## The biaxial strain in the (100) plane at which InTlTe2 (I4/mcm) attains a chosen density

Here the question is at which biaxial strain in the (100) plane the density of InTlTe2 (I4/mcm) comes to 7.10 g/cm³ (within 0.02 g/cm³). Calculations with r2SCAN in VASP provide the answer. Runs are available at -3, -2, -1 and 0 % and at no other settings.

At −2 %, the starting point, the result is 7.15 g/cm³. The value so far is too high. Since stretching a crystal usually lowers its density, the next run moved to −1 %, which gave 7.07 g/cm³. No available setting meets the tolerance. The target of 7.10 g/cm³ lies between the results for the neighbouring settings −2 % and −1 %, but neither is close enough. The nearer of the two is −1 %, at 7.07 g/cm³, and a straight line between the two results reaches the target at about −1.4 %.